This search finds the pressure that gives Ag (fcc) a lattice parameter a of 4.0358 Å, within 0.0030 Å. Each run is a PBEsol calculation in VASP. Only the settings 0, 1.5, 3, 4.5 and 6 GPa can be computed.

At 0 GPa, the first run yields 4.0517 Å.

So far the result is too high. Because pressure usually shortens the lattice parameters, the search moves to 1.5 GPa. The result there is 4.0350 Å. This is within the tolerance, so the search ends.